### Which of the crystals that contain nitrogen has the wanted minimum optical phonon frequency?

Which of 8 crystals that contain nitrogen has a minimum optical phonon frequency of 197.1 cm⁻¹, within 5.0 cm⁻¹? The minimum optical phonon frequency is calculated with r2SCAN+D3(BJ)-ATM in the unnamed code, one candidate at a time. Known from earlier calculations, the volume per atom of each candidate is given in the following table.

| candidate | volume per atom (Å³) |
|---|---|
| Al2PN (R3m) | 14.9 |
| BN (wurtzite) | 5.9 |
| Si3N4 (P31c) | 10.4 |
| Sc3InN4 (Pmm2) | 13.6 |
| YScInN3 (Imm2) | 12.8 |
| YSc4N5 (I4/m) | 12.0 |
| AlN (wurtzite) | 10.3 |
| HfTiN2 (Pmmn) | 10.5 |

The choice is guided by earlier results for crystals that contain nitrogen, where a lower minimum optical phonon frequency is mostly found together with a larger volume per atom.

Starting with BN, the result is 487.7 cm⁻¹.

Since the result is too high, we pick a crystal with a larger volume per atom, namely YScInN3 (12.8 Å³), and get 125.1 cm⁻¹.

From a linear estimate based on the last two results, the target lies near a volume per atom of 11.4 Å³. We take YSc4N5 (12.0 Å³) and get 199.4 cm⁻¹.

That is within the tolerance, so this crystal is the answer, found after three runs.